I searched for the strain along [100] under uniaxial stress that gives AlInSbP (Pmm2) a minimum direct gap of 0.992 eV, accepting a deviation of 0.006 eV. All runs used HSE06@PBE with GPAW 26.7.0. The geometries used here come from an earlier relaxation with PBEsol. Calculations can only be run at the following settings: 0, +0.75, +1.5 and +2.25 %.

At 0 %, the calculation gives 0.862 eV. With the first run at the end of the available range giving a value that is too low, all remaining settings lie on one side of it. Of these, +0.75 % is tried next and gives 0.911 eV. Drawing a straight line through the two most recent points puts the target near +1.99 %, so the next run is at +2.25 %, the closest setting available, and it yields 0.990 eV. The result is within the tolerance, which ends the search after three runs.